## Which share of Ba replaced by Sr gives BaPb (Cmcm) the volume per atom we want?

The task is to find the share of Ba replaced by Sr at which BaPb (Cmcm) has a volume per atom of 42.602 Å³, within 0.300 Å³. I use PBE in Quantum ESPRESSO 7.5 for the calculations. I can only run the calculations at 0, 25, 50, 75 and 100 %, so the answer must be picked from these settings.

At 50 %, the first result is 39.989 Å³. The result falls short of the target, and a single run gives no direction. I therefore try 75 %, which yields 38.676 Å³.

I fit a straight line to the last two runs and read off about 0 %. The run at 0 %, the nearest available setting, gives 42.450 Å³. Close enough: the search finishes here, after three runs in total.